**Identifying, among crystals that contain caesium, a crystal of given band gap**

The task is to find which of 12 crystals that contain caesium has a band gap of 6.52 eV, within 0.20 eV. The band gap is calculated for one candidate at a time with PBEsol in GPAW 26.7.0. Values of formation energy for the candidates, as obtained in earlier calculations, are collected below.

```
candidate,formation energy (eV/atom)
CsPbI3 (Pnma),-1.224
Cs2SnI6 (Fm-3m),-1.150
Cs4NaLiGa2Cl12 (R3m),-1.727
CsK3Ag4O4 (Imm2),-0.776
Cs4PdPtC4 (P-3m1),0.007
CsSrF3 (R-3c),-3.412
CsNa3Se6 (Cm),-0.679
Cs2SnPbBrCl5 (I4mm),-1.506
Cs6Y2ScAs3Se3 (P-62m),-0.649
Cs2SnF6 (P-3m1),-2.789
Cs2WI3Br3 (R3m),-1.067
Cs2LiVS4 (Fddd),-1.226
```

Earlier results for crystals that contain caesium show that those with a higher formation energy mostly have a smaller band gap. This guides the choice of candidates.

For the first candidate, Cs4PdPtC4, the band gap comes out as 1.39 eV.

The result is too low. The next candidate therefore has a lower formation energy: Cs2SnF6, at −2.789 eV/atom, which gives 5.64 eV.

The last two results, taken on a straight line, reach the target at a formation energy of approximately −3.368 eV/atom. The candidate closest to this value is CsSrF3 (−3.412 eV/atom), for which the result is 6.41 eV.

The result agrees with the target of 6.52 eV within the tolerance, and this crystal is therefore the one that was sought.